Calculations with PBEsol in GPAW were used to find the pressure that brings the volume per atom of Re3B (Cmcm) to 11.67 Å³ within 0.03 Å³. The computed settings are restricted to 0, 5, 10, 15 and 20 GPa.

The search starts at 0 GPa, with a result of 12.21 Å³.

It is known that pressure lowers the volume per atom. As the value so far is too high, the next run used 10 GPa and yielded 11.91 Å³.

From a straight line through the previous two runs, the target is expected at about 18.0 GPa. The next run was therefore made at 20 GPa and gives 11.66 Å³.

This meets the target within the tolerance, so the search terminates.

The runs are collected below in the order in which they were made.

| pressure (GPa) | volume per atom (Å³) |
|---|---|
| 0 | 12.21 |
| 10 | 11.91 |
| 20 | 11.66 |